Finding a crystal with a target band gap among crystals that contain boron

To find a band gap of 0.89 eV, within 0.10 eV, among 16 crystals that contain boron, I ran r2SCAN calculations in Quantum ESPRESSO for one candidate after another. These values refer to structures relaxed beforehand with PBE+D3(BJ).

The candidates and their known mean atomic masses are as follows.

```json
[
  {"candidate": "AlBP2 (P3m1)", "mean atomic mass (u)": 24.93},
  {"candidate": "AlB3P4 (C2/m)", "mean atomic mass (u)": 22.91},
  {"candidate": "AlB5P3N3 (Cm)", "mean atomic mass (u)": 18.00},
  {"candidate": "B2PN (Cmm2)", "mean atomic mass (u)": 16.65},
  {"candidate": "AlB5N6 (P-6m2)", "mean atomic mass (u)": 13.76},
  {"candidate": "AlB3PN3 (P3m1)", "mean atomic mass (u)": 16.55},
  {"candidate": "AlB7N8 (Amm2)", "mean atomic mass (u)": 13.42},
  {"candidate": "ScB7N8 (Amm2)", "mean atomic mass (u)": 14.54},
  {"candidate": "AlBP2 (P-3m1)", "mean atomic mass (u)": 24.93},
  {"candidate": "AlB5P6 (P-62m)", "mean atomic mass (u)": 22.24},
  {"candidate": "AlB3PN3 (Pmm2)", "mean atomic mass (u)": 16.55},
  {"candidate": "AlB3P4 (Pmm2)", "mean atomic mass (u)": 22.91},
  {"candidate": "AlBPN (P-6m2)", "mean atomic mass (u)": 20.69},
  {"candidate": "AlBN2 (P-3m1)", "mean atomic mass (u)": 16.45},
  {"candidate": "ScB5P6 (P-62m)", "mean atomic mass (u)": 23.74},
  {"candidate": "AlB5N6 (P-62m)", "mean atomic mass (u)": 13.76}
]
```

The choice of the next candidate is guided by earlier results for crystals that contain boron, in which a higher mean atomic mass mostly coincided with a smaller band gap.

The calculation for AlB3P4 (C2/m), the first candidate, gives 0.00 eV.

The value is too low. Moving to a lower mean atomic mass, the next candidate was AlBPN, with 20.69 u, and it gave 0.78 eV.

Too low, so AlB5P3N3 was next, as its mean atomic mass of 18.00 u is lower. The result was 0.66 eV.

Contrary to the expected trend, AlB5P3N3 took the result further from the target. The mean atomic mass alone does not decide the outcome. Since the result is below the target, I chose a crystal with a lower mean atomic mass, namely B2PN (16.65 u), which gave 0.84 eV.

The result agrees with 0.89 eV, which identifies this crystal as the one sought.